The task is to find out at which pressure the band gap of CsGaO2 (Fd-3m) equals 5.827 eV, within 0.070 eV, using calculations with HSE06@PBE in GPAW. Keep in mind that the structures were first relaxed with r2SCAN, and only then were the values calculated with another method. We can only run the calculations at the following settings: 0, 5, 10 and 15 GPa. Values in between are not available.

The calculation at 0 GPa comes first and gives 4.733 eV. Here is what we know so far: the first run used the end of the range, and its value is too low. The remaining settings all lie on one side of it. Trying 5 GPa next, we get 5.210 eV. Following a straight line through the last two runs, the target should be at about 11.5 GPa. So we try 10 GPa, the nearest available setting, and get 5.612 eV. With a straight line through the two latest results, we expect the target near 12.7 GPa. The nearest setting we have is 15 GPa, and there we get 5.965 eV. Between 10 GPa and 15 GPa there are no other settings to try, and the target of 5.827 eV falls between their results. Neither result is within the tolerance, though. The best we have is 15 GPa, at 5.965 eV. A straight-line estimate puts the target at about 13.0 GPa.